## Picking out one of the crystals of two elements by its mean nearest-neighbour distance

The question is which of 14 crystals of two elements has a mean nearest-neighbour distance of 1.95 Å, within 0.03 Å. The mean nearest-neighbour distance is calculated for one candidate at a time with MACE-MPA-0 in MACE 0.3.16. The mean atomic mass is already known for every candidate and is listed below.

| candidate | structure | mean atomic mass (u) |
|---|---|---|
| Pd2Ge | Pnma | 95.16 |
| NbAs | I4_1md | 83.91 |
| Cr2Br5 | C2/c | 71.93 |
| Mo4N3 | I4/mmm | 60.83 |
| ZnAu4 | R-3m | 170.65 |
| CdTe | zinc blende | 120.00 |
| Ni5Cu3 | I4/mmm | 60.51 |
| NbH2 | fluorite | 31.64 |
| Si7Sn | R3 | 39.41 |
| NiMo2 | I4/mcm | 83.53 |
| NiCu3 | P-6m2 | 62.33 |
| V4Pd5 | I4/mmm | 81.76 |
| GeS | R3m | 52.34 |
| YCo3 | R-3m | 66.43 |

Earlier results for crystals of two elements show that those with a higher mean atomic mass mostly have a larger mean nearest-neighbour distance, which helps guide the choice of the next candidate.

The search begins with YCo3, for which the mean nearest-neighbour distance is 2.55 Å.

The result is too high, so a crystal whose mean atomic mass is lower comes next. That is Si7Sn (39.41 u), which gives 2.39 Å.

Being too high, this calls for a candidate with a mean atomic mass that is lower. NbH2, at 31.64 u, gives 1.97 Å.

This crystal fits the requirement, so no further candidates need to be checked.